Finding the strain along [100] under uniaxial stress that gives CdPb5Te6 (C2/m) a chosen volume per atom

At what strain along [100] under uniaxial stress does the volume per atom of CdPb5Te6 (C2/m) reach 32.440 Å³, to within 0.020 Å³? We answer this with calculations using PBEsol in VASP. Only the settings -2, -1, 0, +1 and +2 % are open to calculation, and no values in between can be tried.

Our first calculation is made at 0 %. It gives 32.328 Å³. So far the value is too low. Physics gives a clear hint here: stretching a crystal usually gives it more volume. Following that hint, we move to +2 % and obtain 32.545 Å³. A linear estimate from the last two runs puts the target near +1.0 %. The nearest setting we can use is +1 %, and it gives 32.440 Å³. That is close enough to the target of 32.440 Å³, so we stop.